The aim is to find the pressure at which the Drude plasma energy of Rh (fcc) equals 10.312 eV to within 0.010 eV. I use PBE calculations carried out with FLEUR. For the crystal structures, I relied on a prior relaxation performed with PBEsol. The settings available to me were 0, 2, 4, 6 and 8 GPa, and I have no results in between.

At 0 GPa, the first calculation yields 10.213 eV. My first result, obtained at one limit of the settings, was below the target. With only one direction left to explore, I ran 4 GPa next and obtained 10.340 eV. Since the results at 0 GPa and 4 GPa bracket the target, I choose 2 GPa, between them, and obtain 10.276 eV. I could not find a setting that reaches 10.312 eV within the tolerance. The neighbouring settings 2 GPa and 4 GPa bracket the target, yet both miss it. I report 4 GPa as the closest, at 10.340 eV, and a straight line between the two results crosses the target at roughly 3.1 GPa.

The runs are summarized below in the order in which they were made.

```
pressure (GPa)  Drude plasma energy (eV)
0                                 10.213
4                                 10.340
2                                 10.276
```